**Finding a crystal with a chosen effective electron mass among crystals that contain calcium**

The aim is to find which of 8 crystals that contain calcium has an effective electron mass of 0.312 mₑ, within 0.020 mₑ. The effective electron mass is calculated for one candidate at a time with PBE+D3(BJ) in the unnamed code.

The minimum direct gap of each candidate is known from earlier calculations and is listed in the table below.

```
candidate        minimum direct gap (eV)
CaCdCl4 (P2/m)                      3.80
CaCdI4 (P2/m)                       2.37
CaPb3I8 (P-3m1)                     2.78
CaCdBr4 (P2/m)                      3.02
CaCl2 (R-3m)                        5.56
CaAsTe3 (R-3)                       0.86
CaMg2HgO4 (R3m)                     1.46
Ca2BrCl3 (P3m1)                     5.30
```

For crystals that contain calcium, earlier results show that a larger minimum direct gap mostly goes with a larger effective electron mass, and the choice of candidates followed this trend.

For the first candidate, CaCdBr4, the result is 0.373 mₑ.

The result is above the target, so we choose a crystal with a smaller minimum direct gap, namely CaPb3I8 (2.78 eV). It gives 0.427 mₑ.

The result of CaPb3I8 goes against the rule of thumb and lies further from the target, so the minimum direct gap does not explain everything. The search continues. Since the value is too high, the next candidate is CaCdI4, with a smaller minimum direct gap of 2.37 eV. Its result is 0.620 mₑ.

Contrary to the rule of thumb, the result for CaCdI4 is further from the target. This means the minimum direct gap is not all that counts, and another candidate is needed. Since the value is too high, the next candidate is CaAsTe3, with a smaller minimum direct gap of 0.86 eV. Its result is 0.316 mₑ.

This is within the tolerance, and the search ended after four runs with this crystal.